To find which of 11 films with (11-20) faces reaches a surface energy of 1.117 J/m² within 0.060 J/m², the candidates are calculated one by one with PET-OMat-S in UPET. The table below lists the mean nearest-neighbour distance of each candidate, taken from earlier calculations.

```
candidate         crystal structure    film  mean nearest-neighbour distance (Å)
AlAs(11-20)                wurtzite  16.2 Å                                 2.46
BP(11-20)                  wurtzite   7.9 Å                                 1.92
Al2Ga3P4N(11-20)                R3m   5.6 Å                                 2.21
SnPbSe2(11-20)                 R-3m   4.3 Å                                 2.79
SiSnC2(11-20)                  P3m1   8.4 Å                                 1.95
SrSb2O6(11-20)                P-31m   8.0 Å                                 2.02
AlGaInSb3(11-20)               P3m1   8.9 Å                                 2.71
TiCrSb2(11-20)                P-3m1   8.1 Å                                 2.71
Ni(11-20)                       hcp   7.5 Å                                 2.38
TiSiC2(11-20)                P6_3mc   4.8 Å                                 1.87
Mg3P2(11-20)                  P-3m1  10.3 Å                                 2.57
```

For films with (11-20) faces, earlier results indicate that a larger mean nearest-neighbour distance usually comes with a lower surface energy. The search uses this as a guide.

With TiCrSb2(11-20) as the first candidate, the result is 1.029 J/m². Since the value is too low, a crystal with a smaller mean nearest-neighbour distance is chosen next. This is Mg3P2(11-20), with 2.57 Å, and it gives 0.839 J/m². Against the rule of thumb, Mg3P2(11-20) lands further from the target, which shows that mean nearest-neighbour distance alone does not decide the outcome. The search goes on. With the value too low, AlAs(11-20) follows, having a smaller mean nearest-neighbour distance of 2.46 Å. It gives 0.631 J/m². With AlAs(11-20), the result departs from the target rather than approaching it, so mean nearest-neighbour distance does not account for everything. The search proceeds. To bring the value up, the next candidate is Al2Ga3P4N(11-20), whose mean nearest-neighbour distance is smaller at 2.21 Å. The result is 0.726 J/m². To bring the value up, the next candidate is SrSb2O6(11-20), whose mean nearest-neighbour distance is smaller at 2.02 Å. The result is 1.157 J/m². Since the result is close enough to the target of 1.117 J/m², this is the crystal sought, found after five runs.